For W3MoTeSe7 (Cm), we look for the shear strain between [001] and [010] at which the mean nearest-neighbour distance comes to 2.5815 Å, allowing a deviation of 0.0004 Å. Each run uses rVV10 in the unnamed plane-wave code. Calculations are available only at the following settings: 0, +1.12, +2.25 and +3.38 %.

To start, we try 0 %, which gives 2.5865 Å.

Our first choice was an extreme setting, and it produced a value that is too high. Only one side of the range is left to search. Running +1.12 % gives 2.5846 Å.

From a linear estimate based on the last two results, the target lies near +2.9 %. At +3.38 %, the closest setting, the result is 2.5777 Å.

Fitting a straight line to the last two results puts the target at roughly +2.1 %. Running at +2.25 %, the nearest setting, gives 2.5816 Å.

This is within the tolerance, so the search ends.